Which of 12 crystals that contain germanium had an effective hole mass of 1.560 mₑ, within 0.090 mₑ? To find out, we calculated the effective hole mass of one candidate at a time, using LDA in VASP. Before these calculations, the crystal structures had been relaxed with PBEsol. The minimum direct gap of each candidate was already known from earlier calculations. We listed these values in the table below.

| candidate | structure | minimum direct gap (eV) |
|---|---|---|
| SiGe2 | P3m1 | 0.4 |
| SiGeAs2O | Cc | 0.9 |
| Ti2NiPtGe2 | R3m | 1.2 |
| Si3GeO8 | C2 | 4.5 |
| MgZnGeO3 | P3m1 | 1.1 |
| Si3Ge2SnN8 | C2/m | 1.2 |
| Ge2SnTe2Se | P3m1 | 0.3 |
| Mg2GeSnO6 | R3 | 2.7 |
| Si2Ge3SnN8 | Pm | 2.3 |
| Y2GeS4 | I-4m2 | 1.3 |
| Si3Ge | Pmm2 | 0.5 |
| Mg2SiGeO6 | R3 | 4.8 |

From earlier results we knew that, for crystals that contain germanium, the effective hole mass mostly rose with the minimum direct gap. So when we needed a larger effective hole mass, we looked at candidates with a larger minimum direct gap. We started with Si3Ge2SnN8. Its effective hole mass was 0.644 mₑ. Too low. We moved to a crystal with a larger minimum direct gap and chose Si2Ge3SnN8, at 2.3 eV. Its result was 1.421 mₑ. Using a linear estimate from the last two results, we expected the target at a minimum direct gap of about 2.5 eV. Among the remaining candidates, Mg2GeSnO6 was nearest, at 2.7 eV. It gave 2.012 mₑ. After three runs, the search ended without finding the crystal. The results, together with the rule we followed, put its minimum direct gap between 2.3 eV and 2.7 eV. None of the remaining candidates lay in that window. The nearest value we obtained was 1.421 mₑ, for Si2Ge3SnN8.